### Screening of crystals that contain iodine for a target formation energy

Which of 13 crystals that contain iodine has a formation energy of -2.242 eV/atom within 0.070 eV/atom? To answer this, candidates were calculated one after another using LDA as implemented in VASP 6.6.1. Earlier calculations provide the mean nearest-neighbour distance for every candidate. These values are collected in the following table.

| candidate | structure | mean nearest-neighbour distance (Å) |
|---|---|---|
| CsPbIBrCl | Pmmm | 3.11 |
| BaI2 | Pnma | 3.42 |
| WBiI | P-6m2 | 2.83 |
| Cs2NiAsI | Ima2 | 2.81 |
| Cu2PI | P-6m2 | 2.35 |
| Cs2Nb2I3Br3 | Amm2 | 2.87 |
| CsBa2PI2 | P-6m2 | 3.39 |
| Ca4SiI3Br | P-43m | 2.97 |
| CdHgAsI | R3m | 2.64 |
| Cs2CoAsI | Ima2 | 2.79 |
| RbPbIBrCl | Pmmm | 3.10 |
| Mg2IBr3 | P-6m2 | 2.59 |
| CsPbI2Br | P4/mmm | 3.23 |

Previous results for crystals that contain iodine show a general tendency for the formation energy to be lower when the mean nearest-neighbour distance is larger, and candidates were chosen with this in mind.

The first candidate is Cs2NiAsI, for which the formation energy comes out at -0.620 eV/atom. This is too high, so a crystal with a larger mean nearest-neighbour distance was chosen next: BaI2, with a mean nearest-neighbour distance of 3.42 Å. It gives -2.197 eV/atom. At -2.197 eV/atom, BaI2 fulfils the target of -2.242 eV/atom, and the search ends after two runs.